### How the biaxial strain in the (0001) plane must be set to reach the wanted mean nearest-neighbour distance in SiGe5 (P3m1)

Task: determine the biaxial strain in the (0001) plane for which the mean nearest-neighbour distance of SiGe5 (P3m1) equals 2.406 Å to within 0.002 Å, using PET-MAD-S 1.6 calculations in UPET. We may carry out runs at -2, -1, 0, +1 and +2 % and at no intermediate or additional settings.

A first calculation at 0 % yields 2.429 Å. The value so far is too high. Since stretching a crystal usually moves its atoms apart, the next setting to try is -1 %, which gives 2.418 Å. Linearly, the target would lie at about -2.1 %. The closest setting available is -2 %. It gives 2.407 Å. This meets the target: at -2 % the value is 2.407 Å, against 2.406 Å, after three runs.